The search covers 9 crystals of space group P3m1. The target is a mean nearest-neighbour distance of 1.91 Å with a tolerance of 0.03 Å, and each candidate is calculated singly with LAK in VASP 6.6.1. For each candidate the mean atomic mass is known in advance, as listed below.

```
candidate,mean atomic mass (u)
Al2In3BN6,41.1
Al2InP3,43.6
Al2InN3,35.1
TiTaNbN3,60.6
Al2GaSb3,81.5
Al2InAsP2,50.9
Si2Ge,42.9
GaBN2,27.1
CsKSn2P2,78.6
```

For crystals of space group P3m1, those with a higher mean atomic mass have mostly shown a larger mean nearest-neighbour distance in earlier results. The choice of the next candidate follows this pattern.

First, Al2InP3 is examined. Its mean nearest-neighbour distance is 2.40 Å. This result is too high. A crystal with a lower mean atomic mass is taken next. This is GaBN2, with a mean atomic mass of 27.1 u, and it gives 1.66 Å. Drawing a straight line through the two latest results gives a mean atomic mass of roughly 32.7 u. Among those left, Al2InN3 lies nearest, at 35.1 u. It yields 1.93 Å. This is the crystal that was looked for. No further candidate needs to be examined.